This record addresses the following question: at which pressure does the mean nearest-neighbour distance of CuSn (NiAs type) reach 2.59 Å, within 0.01 Å? The answer is determined by calculations with PBEsol in VASP. The search is restricted to the computed settings, namely 0, 3, 6 and 9 GPa.

A first calculation at 9 GPa gives 2.52 Å. As pressure usually brings the atoms closer together, and the value obtained so far was too low, the search continued with 3 GPa. The result was 2.56 Å. A linear estimate from the last two results places the target near -1.5 GPa. The closest setting, 0 GPa, gives 2.59 Å. The search therefore ends, having required three runs in total.